### Strain along [0001] under uniaxial stress required for a given density of GeSn (wurtzite)

This section determines, by LDA calculations in CP2K, the strain along [0001] under uniaxial stress that brings the density of GeSn (wurtzite) to 5.856 g/cm³ within 0.009 g/cm³. Calculations are available only at the following settings: -2.4, -1.2, 0, +1.2 and +2.4 %.

Starting at 0 %, the result is 5.837 g/cm³.

Present result: too low. Relevant relation: stretching a crystal usually lowers its density. Next setting: −1.2 %. Result at −1.2 %: 5.884 g/cm³.

None of the available settings gives a result within the tolerance of the target value. The results for −1.2 % and 0 %, which are neighbours, enclose 5.856 g/cm³. The closer one belongs to 0 % and amounts to 5.837 g/cm³. Linear interpolation places the target at about −0.5 %.